We now use the unnamed code and r2SCAN to find out at what share of S replaced by Se the maximum zone-centre vibration frequency of NaYS2 (R-3m) comes to 265.2 cm⁻¹, allowing a tolerance of 3.0 cm⁻¹. Each calculation has to use one of the settings listed here: 0, 33.3, 50, 83.3 and 100 %.

Our first calculation is at 100 %. The result is 221.8 cm⁻¹. As the first run was made at an end of the range and fell short, there is just one direction left to explore. Trying 83.3 % gives 244.0 cm⁻¹. We moved in the right direction, but not by enough. The next run is further on, at 33.3 %, and gives 266.0 cm⁻¹. The result is close enough to the target value of 265.2 cm⁻¹, so no further runs are needed. If we interpolate between runs, the value would be exactly 265.2 cm⁻¹ at roughly 35.1 %.